Task: find the pressure that brings the minimum direct gap of CaSO4 (F-43m) to 7.627 eV (tolerance 0.008 eV). Method: PBEsol0, program: VASP 6.6.1. The crystal structures had been relaxed with PBEsol beforehand. Only the following settings are available for calculation: 0, 1, 2 and 3 GPa.

The first run, at 0 GPa, gives 7.511 eV.

The first run lies at a limit of the range, and its result is too low. Only one direction is left. The run at 2 GPa gives 7.610 eV.

The last step went the right way but not far enough, so the next run is at 3 GPa, further on. It gives 7.651 eV.

Between 2 GPa and 3 GPa there is no further setting, and the target 7.627 eV falls between their results. Neither is within the tolerance. The best available setting is 2 GPa, which gives 7.610 eV. Interpolating linearly gives an estimate of about 2.4 GPa.